For GeS (rock salt), the question is which pressure gives a volume per atom of 17.436 Å³ within 0.100 Å³. Each run is an SCAN calculation in GPAW 26.7.0. Calculations are available only at 0, 5, 10 and 15 GPa.

At 15 GPa, the starting point, the result is 16.698 Å³. So far the value is too low. It is known that pressure lowers the volume per atom. Accordingly 5 GPa is tried next and yields 18.335 Å³. A straight line through the last two runs reaches the target at about 10.5 GPa. The nearest available setting, 10 GPa, gives 17.426 Å³. The result meets the target of 17.436 Å³ within the tolerance. The search is complete.